### Finding the pressure for a target lattice parameter a in Be4I5Br3 (P1)

The goal is the pressure at which Be4I5Br3 (P1) has a lattice parameter a of 6.796 Å, to within 0.010 Å. Runs use PET-MAD-S 1.6+D3(BJ) in UPET. Runs are only possible at the settings 0, 0.5, 1 and 1.5 GPa.

A first run at 0 GPa yields 6.903 Å. The current result is too high, and pressure usually shortens the lattice parameters. The search therefore moves to 0.5 GPa and obtains 6.794 Å.

This is within the tolerance, so the search ends. Between the runs, exactly 6.796 Å corresponds to about 0.491 GPa.